### Finding a target mean nearest-neighbour distance among crystals with the wurtzite structure

Goal: which of 9 crystals with the wurtzite structure has a mean nearest-neighbour distance of 2.802 Å, within 0.030 Å? Mean nearest-neighbour distance calculated one candidate at a time, with SCAN in GPAW. Candidates and their mean atomic mass, known in advance:

```
candidate	mean atomic mass (u)
InAs	94.87
InN	64.41
SiC	20.05
LiCl	21.20
MgTe	75.95
CdTe	120.00
GaP	50.35
CdO	64.20
MgO	20.15
```

Earlier results on crystals with the wurtzite structure: mean atomic mass and mean nearest-neighbour distance mostly rise together. A higher mean atomic mass usually means a larger mean nearest-neighbour distance. This guides which candidate to try.

Began with LiCl, which gives 2.364 Å.

Under target, so higher mean atomic mass next. Candidate InN, mean atomic mass 64.41 u. Result: 2.155 Å.

InN does not follow the rule. Other factors besides mean atomic mass matter. Going on. Under target, so higher mean atomic mass next. Candidate CdTe, mean atomic mass 120.00 u. Result: 2.820 Å.

This is the one. We stop here.